At which biaxial strain in the (001) plane does Ge2TeSe (Pmc2_1) reach a volume per atom of 27.338 Å³, within 0.060 Å³? We determine this by rVV10 calculations with the unnamed code. No settings other than -1.2, 0, +1.2 and +2.4 % can be used for a run.

We start at 0 % and obtain 27.742 Å³. Known from physics: stretching a crystal usually gives it more volume. With the current value too high, the search moves to -1.2 % and obtains 27.368 Å³. With this, the target of 27.338 Å³ is met within the tolerance, and the search stops.